Which pressure sets the mean nearest-neighbour distance of NaCoO2 (R-3m) to a given value

Target: mean nearest-neighbour distance of NaCoO2 (R-3m) equal to 2.014 Å within 0.002 Å, varying pressure. Method PET-OMAD-S, code UPET. The setting can only take the values 0, 2.5, 5, 7.5 and 10 GPa.

At 0 GPa the result is 2.024 Å. The value so far is too high. Since pressure usually brings the atoms closer together, the next setting to try is 5 GPa, which gives 2.004 Å.

A straight line through the last two runs hits the target at about 2.5 GPa. The nearest available setting is 2.5 GPa, which gives 2.014 Å. The target was 2.014 Å, and this result is within the tolerance, which ends the search.